Matching a target Young's modulus within a set of crystals of space group F-43m

The target is a Young's modulus of 52 GPa ± 7 GPa. Among 14 crystals of space group F-43m, candidates are calculated one by one using SevenNet-l3i5 (SevenNet 0.13.0).

The volume per atom of the candidates, known from previous calculations, is listed below.

\begin{tabular}{lr}
\hline
candidate & volume per atom (Å³) \\
\hline
HfTaW4 & 18.0 \\
MgAl4SnO8 & 10.9 \\
MgZrAlRu & 17.3 \\
BaSrLiReO6 & 13.3 \\
CsRbSnCl6 & 32.9 \\
LiMn4CuS8 & 16.6 \\
LiAlFe4Se8 & 19.4 \\
Na2AlIn & 23.6 \\
MgAl4CdO8 & 10.4 \\
HfSiO4 & 23.4 \\
SnSiO4 & 22.8 \\
NbMnGaCo & 13.4 \\
MgZnIn4O8 & 13.3 \\
TaCo4Mo & 12.4 \\
\hline
\end{tabular}

Among crystals of space group F-43m, previous calculations indicate that those with a larger volume per atom mostly have a lower Young's modulus, which is used to select the next candidate. For MgAl4CdO8, the first candidate, the calculated Young's modulus is 198 GPa. The next candidate, SnSiO4, has a larger volume per atom of 22.8 Å³, chosen because the last result was too high. Its result is 59 GPa. As this result lies within tolerance of the target value, this crystal is the one sought.